**Selecting a crystal by band gap from crystals with the zinc-blende structure**

Which of 11 crystals with the zinc-blende structure comes to a band gap of 1.3 eV, within 0.1 eV? Calculations with LDA in PySCF, made one candidate at a time, answer this. Before these calculations, I relaxed the crystal structures with PBE. The mean atomic mass of each candidate is already known and is listed below.

| candidate | mean atomic mass (u) |
|---|---|
| AlP | 28.98 |
| FeSi | 41.97 |
| AgTe | 117.73 |
| TmSb | 145.34 |
| InSi | 71.45 |
| BP | 20.89 |
| BAs | 42.87 |
| CuBr | 71.72 |
| GePb | 139.91 |
| CuI | 95.22 |
| CdS | 72.23 |

The choice was guided by earlier results for crystals with the zinc-blende structure, in which a higher mean atomic mass mostly came with a smaller band gap.

A first calculation for GePb gave 0.0 eV. As the result was below the target, the next candidate needed a lower mean atomic mass. BAs, with 42.87 u, gave 1.2 eV. That places the crystal within the tolerance, and the search among the candidates ended there.